This search looks for the biaxial strain in the (0001) plane at which ZrPCl (P3m1) has an in-plane stress of −2.08 GPa, within 0.20 GPa. Each run uses PBE+D3(BJ) in VASP 6.6.1. Runs are available only at -1.6, -0.8, +0.8 and +1.6 %.

The search starts at +1.6 %. The result is 1.87 GPa. The last result was too high. The next setting was chosen on the side indicated by a known effect. That effect is that more stretching needs more tensile stress. With +0.8 %, the value is 0.96 GPa. A linear estimate from the last two runs puts the target near −1.87 %. The closest setting is −1.6 %, which gives −2.11 GPa. This is within the tolerance of the target, so the search stops.